The aim is to identify, among 14 films that contain silicon, a crystal whose work function is 3.58 eV within 0.05 eV. Calculations with PBE in VASP 6.6.1 are performed on one candidate at a time.

Previous calculations have established the mean nearest-neighbour distance of each candidate, and these values are summarized in the table.

| candidate | crystal structure | film | mean nearest-neighbour distance (Å) |
|---|---|---|---|
| Co2NiSi6(100) | Immm | 3.8 Å | 2.30 |
| PdPtSi2(100) | Pmn2_1 | 3.6 Å | 2.43 |
| HfTiSi2(100) | Pmn2_1 | 7.4 Å | 2.50 |
| ZrTiNi2Si4(100) | – | 8 Å, Zr at the surface | 2.41 |
| SrAuSi3(100) | I4mm | 4.5 Å | 2.67 |
| CoAuSi4(11-20) | R-3m | 7.8 Å | 2.32 |
| TiSi(010) | – | 8 Å, Ti at the surface | 2.63 |
| HfIrSi2(100) | Pmn2_1 | 8.1 Å | 2.50 |
| HfPtSi(001) | Pnma | 3.8 Å | 2.49 |
| Ni3PdSiGe(010) | P2_1/m | 7.5 Å | 2.36 |
| PdPtSi(110) | half-Heusler | 8.1 Å | 2.44 |
| YSi(100) | Cmcm | 4.3 Å | 2.66 |
| TiPtSi2(100) | Pmn2_1 | 6.1 Å | 2.51 |
| CoNiSi(110) | half-Heusler | 7.6 Å | 2.25 |

For films that contain silicon, the work function has been found in most cases to decrease as the mean nearest-neighbour distance increases, which informs the selection of the next candidate.

The first candidate is CoAuSi4(11-20), and its work function comes out at 4.87 eV.

This result is too high, so a crystal with a larger mean nearest-neighbour distance is taken next: YSi(100), whose mean nearest-neighbour distance is 2.66 Å. It gives 3.62 eV.

Accordingly, this is the crystal sought, and no further candidates need to be examined.